We want to find, among 13 crystals of space group P3m1, one with a Fermi velocity of 4.378 ×10⁵ m/s, give or take 0.100 ×10⁵ m/s. I calculate the Fermi velocity with r2SCAN in the unnamed plane-wave code for one candidate after the other. The relaxation of the structures was done separately, with PBEsol, before these calculations. The table below gives the known mean atomic mass of each candidate.

```
candidate  mean atomic mass (u)
MnFeNi                    56.49
CuAg2Ru                   95.09
SnTeSe                   108.43
GaCuO2                    41.32
PtTeSe                   133.88
CoCuAg                    76.78
Co2CuW                    91.31
TiCo2Cu                   57.32
LiNiSO                    28.42
ZrCrCN                    42.31
TaCo2Cu                   90.59
CoNiPd                    74.68
FeNiCu                    59.36
```

For crystals of space group P3m1, earlier results suggest that the mean atomic mass and the Fermi velocity mostly rise together: a higher mean atomic mass tends to mean a higher Fermi velocity. I chose the candidates with this in mind. Starting with Co2CuW, the result was 3.122 ×10⁵ m/s. That is too low, so the next candidate has a higher mean atomic mass: SnTeSe, with 108.43 u. It gave 6.694 ×10⁵ m/s. Drawing a straight line through the last two results, the target should lie near a mean atomic mass of 97.33 u. The closest remaining candidate is CuAg2Ru (95.09 u), which gave 4.300 ×10⁵ m/s. That matches the target of 4.378 ×10⁵ m/s within the tolerance, so this is the crystal I was looking for. It took three runs to find it.